Among 12 films that contain cobalt, one with a net spin moment per atom of 1.3 μB, within 0.1 μB, is sought. The net spin moment per atom is calculated for one candidate after another with r2SCAN in the unnamed code. Structures relaxed previously with PBEsol were used for these calculations. The table below lists the density of states near the Fermi level of the candidates as known from earlier calculations.

| candidate | crystal structure | film | DOS within 0.2 eV of the Fermi level (states/eV per atom) |
|---|---|---|---|
| FeCoNi(11-20) | P3m1 | 4.9 Å | 0.848 |
| CoCuAg(11-20) | P3m1 | 5.3 Å | 0.522 |
| FeCo3Ni3Pd2(11-20) | – | 8 Å, Fe at the surface | 0.881 |
| MnCo2WP2(100) | Pmn2_1 | 7.1 Å | 0.691 |
| Co2Si(100) | Pnma | 9.6 Å | 0.683 |
| CoCu3(001) | C2/c | 7.0 Å | 0.463 |
| CoNiCu4(11-20) | R-3m | 3.8 Å | 0.536 |
| Al6CoNiRu4(010) | Cmmm | 18.5 Å | 0.475 |
| Th2Co3RuAs4(100) | – | 8 Å, Ru at the surface | 0.543 |
| CoRh(001) | C2/m | 15.8 Å | 0.948 |
| AlCoCu(110) | I4mm | 4.0 Å | 0.672 |
| CrCoSi2(001) | P2_1 | 9.0 Å | 0.448 |

Earlier results for films that contain cobalt indicate that a higher density of states near the Fermi level mostly comes with a larger net spin moment per atom, and the candidates are chosen with this in mind.

As the first candidate, AlCoCu(110) is calculated, and its net spin moment per atom comes out as 0.5 μB. The value lies below the target. The next candidate, CoRh(001), has a higher density of states near the Fermi level (0.948 states/eV per atom) and yields 1.4 μB. This crystal matches the target of 1.3 μB, and the search is stopped.